**On the pressure required for a given band gap of Si3Ge3N8 (Cc)**

To find the pressure at which Si3Ge3N8 (Cc) has a band gap of 5.27 eV (within 0.04 eV), I ran a series of HSE06@PBE calculations in GPAW. The geometries used here come from an earlier relaxation with r2SCAN. Runs are possible at 0, 5, 10 and 20 GPa and at no other settings.

At 10 GPa, the calculation gives 5.46 eV. The value is above the target. Since one point does not indicate the direction, I tried 5 GPa next, which gave 5.25 eV. The result is within the tolerance, which ends the search after two runs. If one interpolates between the runs, a value of exactly 5.27 eV corresponds to about 5.48 GPa.